## Locating a chosen density among crystals of space group P3m1

Calculations with PBE, carried out in VASP for one candidate after another, are used to find which of 16 crystals of space group P3m1 has a density of 5.0 g/cm³ within 0.2 g/cm³. The table below lists the mean atomic mass of each candidate, which is already known.

```
candidate  mean atomic mass (u)
TiPdSe2                      78
SiGe3                        61
ZrHfSe3                     101
MgCd2Te3                    105
Li2BeS2                      17
LiAl3O                       21
Si2BiTe5                    113
La2O                         98
Al3GaSb4                     80
CdZnS2                       60
Be5GeN2                      18
Cd2Se3                       92
Mg3Sn3N                      63
GaBi2Sb3S                   126
MgRe                        105
Sc2GaN3                      34
```

Among crystals of space group P3m1, a higher mean atomic mass has mostly gone together with a higher density in earlier results, and the search makes use of this. The search starts with MgRe. Its density is 8.2 g/cm³. Above the target as it is, this result calls for a crystal with a lower mean atomic mass. The choice falls on Sc2GaN3, with 34 u, which gives 4.6 g/cm³. Being too low, the value points to a higher mean atomic mass. Accordingly, CdZnS2 (60 u) is calculated next, giving 4.4 g/cm³. Here the rule of thumb fails, as the value for CdZnS2 has moved away from the target. Other factors besides the mean atomic mass must play a part, and further candidates are needed. Since the value falls short of the target, the search moves to TiPdSe2, whose mean atomic mass of 78 u is higher. Its result is 6.2 g/cm³. Fitting a straight line to the last two results gives about 66 u as the mean atomic mass for the target. With 63 u, Mg3Sn3N is the nearest candidate left, and it comes out at 4.9 g/cm³. That matches the target of 5.0 g/cm³ within the tolerance, so this is the crystal that was looked for.